**Screening of crystals of space group Cmc2_1 for a target formation energy**

Among 12 crystals of space group Cmc2_1, a crystal with a formation energy of -2.149 eV/atom ± 0.080 eV/atom is sought. Candidates are calculated one by one with MACE-MPA-0+D3(BJ) in MACE. Table: mean nearest-neighbour distance of the candidates, from earlier calculations.

| candidate | mean nearest-neighbour distance (Å) |
|---|---|
| Zn2CdO3 | 2.02 |
| Ga3AsN2 | 2.05 |
| Zn2CdSe3 | 2.49 |
| Li2SnS3 | 2.38 |
| Zn2CdS3 | 2.37 |
| Mg2CdSeS2 | 2.48 |
| Hf2GeN2O3 | 1.99 |
| Zn2CdTe3 | 2.68 |
| H2O | 1.01 |
| In3SbAs2 | 2.68 |
| In3As2P | 2.58 |
| ScTaO4 | 1.96 |

The selection uses a trend seen in earlier results for crystals of space group Cmc2_1: a larger mean nearest-neighbour distance mostly comes with a higher formation energy.

Run 1: Zn2CdSe3, formation energy -0.649 eV/atom.

The result is too high. ScTaO4, with a smaller mean nearest-neighbour distance of 1.96 Å, follows and gives -3.276 eV/atom.

From the last two results, a linear estimate places the target at a mean nearest-neighbour distance of about 2.19 Å. The candidate nearest to this is Ga3AsN2, with a mean nearest-neighbour distance of 2.05 Å. It gives -0.293 eV/atom.

Since the result exceeds the target, the search turns to Hf2GeN2O3, whose mean nearest-neighbour distance is smaller, at 1.99 Å. Its result is -2.189 eV/atom.

This crystal satisfies the tolerance for the target value -2.149 eV/atom, which ends the search after four runs.